Finding the biaxial strain in the (010) plane that gives ZrTi3O8 (Cm) a chosen density

This part searches for a value of the biaxial strain in the (010) plane that brings the density of ZrTi3O8 (Cm) to 4.058 g/cm³. Results within 0.007 g/cm³ count as a match. The method is rigid-ion Morse, and the program is LAMMPS 22 Jul 2025. Results can be computed for 0, +1, +2 and +3 %, but not for any other setting.

The first run, at 0 %, gives 4.116 g/cm³. So far the result is too high. Since stretching a crystal usually lowers its density, the next setting should be +2 %. The run with +2 % gives 4.014 g/cm³. Following a straight line through the last two points, the target lies near +1.1 %. The next run is therefore at +1 %. It gives 4.063 g/cm³. The result matches 4.058 g/cm³ within the tolerance. So the search stops after three runs.